The task is to find, among 10 crystals of space group Pm-3n, a crystal whose maximum zone-centre phonon frequency without LO shift is 273 cm⁻¹, within 4 cm⁻¹. Each candidate is calculated in turn with PET-OMat-S as implemented in UPET. For each candidate, the volume per atom from earlier calculations is given in the table below.

| candidate | volume per atom (Å³) |
|---|---|
| Ta3Au | 17.93 |
| Zr3Au | 21.16 |
| Mn3Ga | 11.62 |
| Ti3Ge | 16.05 |
| AgMo3 | 16.02 |
| OsRe3 | 15.11 |
| Ga3Au | 18.76 |
| NbGe3 | 17.22 |
| V3Si | 12.99 |
| Nb3Au | 18.02 |

Earlier results for crystals of space group Pm-3n show a tendency for the maximum zone-centre phonon frequency without LO shift to be lower when the volume per atom is larger. This is used to guide the selection.

For AgMo3, the first candidate, the maximum zone-centre phonon frequency without LO shift comes out as 226 cm⁻¹. The result lies below the target. Moving to a smaller volume per atom, we calculate V3Si (volume per atom 12.99 Å³) and find 337 cm⁻¹. The last two results define a straight line that reaches the target at a volume per atom of about 14.74 Å³. The nearest candidate still available is OsRe3, with 15.11 Å³, and its result is 243 cm⁻¹. The search ends here without a match for the target of 273 cm⁻¹. The results obtained so far, read alongside the guiding rule, indicate that the wanted crystal should have a volume per atom between 12.99 Å³ and 15.11 Å³. No candidate that remains untried has a volume per atom in this interval. Of the crystals computed, OsRe3 came closest, with a value of 243 cm⁻¹.